Our goal was a band gap of 0.97 eV, within 0.02 eV, for ZrCoBi (half-Heusler). The question was which biaxial strain in the (110) plane gave this, and we found out by calculation with PBE in SIESTA. The structures used here came from an earlier relaxation with r2SCAN. We restricted ourselves to 0, +1.5, +3 and +4.5 %, because no calculations could be carried out at any other setting.

Our first run was at 0 %. It gave 1.02 eV. We had started at one end of the range, and the result there was already too high. Because no setting lay further out on that side, the search could only continue in the other direction. The next run used +1.5 % and returned 0.98 eV. This was within the tolerance, so the search stopped here.